Search over share of K replaced by Rb for a set density of KF (rock salt)

KF (rock salt): which share of K replaced by Rb gives a density of 2.553 g/cm³, to within 0.070 g/cm³? Calculations with PBEsol in the unnamed plane-wave code should answer this. Calculations are limited to the settings 0, 16.7, 66.7, 83.3 and 100 %.

Run 1, at 83.3 %, gives 3.736 g/cm³. Result above target, direction not yet known. A further run at 100 % gives 3.931 g/cm³. Reversed direction after a step the wrong way. The run at 16.7 % gives 2.839 g/cm³. Still short of the target after the last step, so further in the same direction, to 0 %. Result: 2.583 g/cm³. That meets the target of 2.553 g/cm³ within tolerance. No further runs needed.